Here the task was to find, among 11 crystals that contain indium, a crystal with a mean nearest-neighbour distance of 2.071 Å (tolerance 0.030 Å). We worked through them one by one with LDA calculations in SIESTA 5.4.2.

The mean atomic mass of every candidate was already known and was listed as follows.

```
candidate,structure,mean atomic mass (u)
ZnIn2O4,spinel,51.29
GaIn4N5,R3m,59.90
ZnIn2Se4,I-4,87.27
Al5In2Sb2As5,R3m,70.19
Al5InN6,P3m1,27.81
V2In,I4/mmm,72.23
InBi2SbSe6,R3m,112.84
InTlSb2,P4/mmm,140.68
GaInAsP,P3m1,72.61
In5Sb4As,R3m,113.61
GaIn2As3,I-4m2,87.35
```

We relied on a trend from earlier results for crystals that contain indium: a higher mean atomic mass mostly came with a larger mean nearest-neighbour distance.

We picked Al5InN6 to start with, and it came out at 1.894 Å. That was too low, so the next crystal had a higher mean atomic mass. It was ZnIn2O4, with 51.29 u, and it gave 2.049 Å. ZnIn2O4 met the target with 2.049 Å, after two runs.